**Identifying a crystal with a given Debye temperature among crystals that contain aluminium**

Objective: one of 14 crystals that contain aluminium with a Debye temperature of 596 K, to within 10 K. Method: PET-OMat-S in UPET 0.3.1, one candidate per run.

Earlier calculations give the mean nearest-neighbour distance of each candidate:

| candidate | structure | mean nearest-neighbour distance (Å) |
|---|---|---|
| Al3Ga3Sb4As2 | Pmm2 | 2.60 |
| Al3GaIn2P6 | P3m1 | 2.41 |
| AlGaBiP | Ima2 | 2.50 |
| Al2CoPt | Pmc2_1 | 2.46 |
| TiAl5Rh | P4/mmm | 2.59 |
| AlGa3In2N6 | Cm | 1.98 |
| AlNi | R-3m | 2.50 |
| Al5Ni2 | C2/m | 2.51 |
| Na2AlGaS4 | I-4 | 2.41 |
| Zr3Hf3AlSn | R-3 | 2.84 |
| Nd2AlFeO6 | Fm-3m | 2.04 |
| AlGa2Co2 | P-3m1 | 2.43 |
| Al2GaN3 | I4/mmm | 2.04 |
| LaAl | CsCl type | 3.29 |

Among crystals that contain aluminium, previous calculations indicate that those with a larger mean nearest-neighbour distance mostly have a lower Debye temperature, which is used to select the next candidate.

Starting with Al5Ni2, the Debye temperature is 432 K. The last value lies below the target. Moving to a smaller mean nearest-neighbour distance, Nd2AlFeO6 (2.04 Å) is calculated, and 600 K is obtained. Nd2AlFeO6 meets the target with 600 K (target 596 K), after two runs.